The band gap across crystals that contain carbon and the search for a target value

Using G0W0@PBE in VASP 6.6.1, we calculate the band gap of 8 crystals that contain carbon one by one until a value of 3.55 eV, within 0.09 eV, is found. The calculations start from structures that had been relaxed with r2SCAN. As a guide, the known values of the mean atomic mass are listed below for each candidate.

\begin{tabular}{lr}
\hline
candidate & mean atomic mass (u) \\
\hline
RbZnCO3F (P-6m2) & 32.84 \\
Si5SnC6 (C2) & 27.60 \\
Ag2CO3 (P2\_1/m) & 45.96 \\
NaZnCO3F (P-6m2) & 23.91 \\
SiC3 (P-4m2) & 16.03 \\
KZnCO3F (P-6m2) & 26.21 \\
CO2 (P6\_222) & 14.67 \\
MgC2 (I4/mmm) & 16.11 \\
\hline
\end{tabular}

The choice of the next candidate follows a tendency seen in earlier results for crystals that contain carbon, where a higher mean atomic mass mostly goes with a smaller band gap. Starting with NaZnCO3F, we obtain a band gap of 4.54 eV. This is too high, so a crystal with a higher mean atomic mass comes next: Si5SnC6, whose mean atomic mass is 27.60 u. It gives 2.18 eV. A linear estimate from the last two results places the target near a mean atomic mass of 25.46 u. The closest remaining candidate is KZnCO3F (26.21 u), which yields 3.60 eV. This value agrees with the target of 3.55 eV within the tolerance, so this crystal is the one looked for.